The task here is to find, among 14 crystals of the CdI2 type, a crystal whose maximum zone-centre phonon frequency without LO shift is 228 cm⁻¹ within 20 cm⁻¹. Each candidate is calculated in turn with PBEsol in the unnamed plane-wave code. The following table gives the mean nearest-neighbour distance for each candidate. All values come from earlier calculations.

| candidate | mean nearest-neighbour distance (Å) |
|---|---|
| Ti2N | 2.071 |
| V2B | 2.086 |
| NbMo2 | 2.739 |
| Nb2C | 2.180 |
| BaSi2 | 2.696 |
| VTe2 | 2.665 |
| TiMo2 | 2.678 |
| In2Au | 2.818 |
| BaSn2 | 3.106 |
| NbRe2 | 2.709 |
| Cu2Ir | 2.540 |
| Ag2F | 2.454 |
| PdTe2 | 2.697 |
| Al2Co | 2.427 |

For crystals of the CdI2 type, earlier results indicate that the maximum zone-centre phonon frequency without LO shift is mostly lower where the mean nearest-neighbour distance is larger. The choice of candidates follows this trend.

Starting with Ti2N, we obtain a maximum zone-centre phonon frequency without LO shift of 593 cm⁻¹. The result lies above the target, and we therefore turn to a crystal with a larger mean nearest-neighbour distance: VTe2, whose mean nearest-neighbour distance is 2.665 Å. It gives 293 cm⁻¹. Drawing a straight line through the last two results, we expect the target near a mean nearest-neighbour distance of 2.794 Å. The closest remaining candidate is In2Au (2.818 Å), which yields 144 cm⁻¹. A straight line through the last two results puts the target at a mean nearest-neighbour distance of about 2.732 Å. Of the candidates left, NbMo2 comes nearest, at 2.739 Å, and it gives 238 cm⁻¹. The result agrees with the target within the tolerance, so the search ends with this crystal.